The task is to find the share of S replaced by N at which BaS (rock salt) has a lattice parameter a of 6.349 Å, to within 0.003 Å, using calculations with PBE in the unnamed plane-wave code. The set of possible settings is fixed: runs can be made at 0, 6.25, 12.5 and 25 %, but not at any other value.

At 6.25 %, where we start, the calculation gives 6.392 Å.

Because the result is too high and a single run says nothing about the direction, we add a run at 25 %. The result is 6.349 Å.

Since the value now falls within the tolerance, no further runs are needed, and the search finishes after two runs.